Problem: at which biaxial strain in the (0001) plane does the in-plane stress of InP (wurtzite) reach 1.1 GPa, to within 0.2 GPa? This is answered by calculations with GFN1-xTB in tblite. Only -2, -1, +1 and +2 % may be used as settings for the runs.

We start at +2 % and obtain 2.4 GPa.

The value so far is too high. Since more stretching needs more tensile stress, the next setting to try is +1 %, which gives 1.2 GPa.

The result agrees with the target of 1.1 GPa within the tolerance, so no further runs are needed.